This section finds the strain along [100] under uniaxial stress that gives TiAu4 (I4/m) a uniaxial stress of −0.71 GPa, within 0.10 GPa. All runs used PBEsol as implemented in the unnamed plane-wave code. Only -1.5, -0.75, +0.75 and +1.5 % are available as settings for the runs.

Starting at +0.75 %, we obtain 0.73 GPa. It is known that more stretching needs more tensile stress. The result so far was too high, so the next setting was −1.5 %. This gave −1.38 GPa. From a straight line through the last two results, the target lies at about −0.79 %. At −0.75 %, the closest setting, the value is −0.72 GPa. The search ends at −0.75 %, which gives −0.72 GPa. This took three runs.